Problem: 13 crystals that contain rubidium are candidates for an entropy at 298 K of 55.77 J/(K·mol of atoms), within 0.90 J/(K·mol of atoms). We calculate them one by one with PBEsol in Quantum ESPRESSO 7.5.

Start from mean nearest-neighbour distance, known for each candidate from earlier calculations.

```
candidate	mean nearest-neighbour distance (Å)
RbKBr2 (P4/mmm)	3.35
RbBr (rock salt)	3.42
RbO (Immm)	2.14
RbF (rock salt)	2.80
RbCl (CsCl type)	3.36
RbK3F4 (Pm-3m)	2.69
RbTlO2 (R-3m)	2.45
Rb2Se (antifluorite)	3.44
RbYS2 (R-3m)	2.88
RbBr (CsCl type)	3.51
Rb3KBr4 (Pm-3m)	3.39
Rb2IBr (P4/mmm)	3.54
Rb4Br3Cl (Pm-3m)	3.39
```

Earlier results for crystals that contain rubidium show mean nearest-neighbour distance and entropy at 298 K mostly rising together: a larger mean nearest-neighbour distance, a higher entropy at 298 K. The next candidate is chosen accordingly.

The first candidate is RbF, with an entropy at 298 K of 40.42 J/(K·mol of atoms). Too low, so the next pick has a larger mean nearest-neighbour distance: Rb2IBr, 3.54 Å, giving 57.69 J/(K·mol of atoms). A linear estimate places the target at about 3.46 Å in mean nearest-neighbour distance. Of the remaining crystals, Rb2Se (3.44 Å) is nearest. Result: 52.00 J/(K·mol of atoms). By a straight line through the last two points, the target needs a mean nearest-neighbour distance near 3.51 Å. RbBr (CsCl type), with 3.51 Å, is closest among the rest and yields 53.90 J/(K·mol of atoms). The results so far and the rule guiding the search place the mean nearest-neighbour distance of the wanted crystal between 3.51 Å and 3.54 Å. No untried candidate lies in this range, so the search ends without a match. The closest result was that of RbBr (CsCl type), at 53.90 J/(K·mol of atoms).